Pressure required for a target c-axis Drude plasma energy in MoSi2 (I4/mmm)

The question is which pressure brings the c-axis Drude plasma energy of MoSi2 (I4/mmm) to 2.572 eV, with a tolerance of 0.010 eV. It is answered with r2SCAN calculations in the unnamed code. The available settings are limited to 0, 3, 6 and 12 GPa.

The search begins at 12 GPa, which gives 2.781 eV. The first run used the setting at one end of the range. Its value was too high. Only settings on one side are left, so 3 GPa is next. It gives 2.625 eV.

Fitting a straight line to the last two results puts the target near -0.1 GPa. The run is made at 0 GPa, the nearest available setting, giving 2.568 eV. The run at 0 GPa gives 2.568 eV, which meets the target of 2.572 eV after three runs.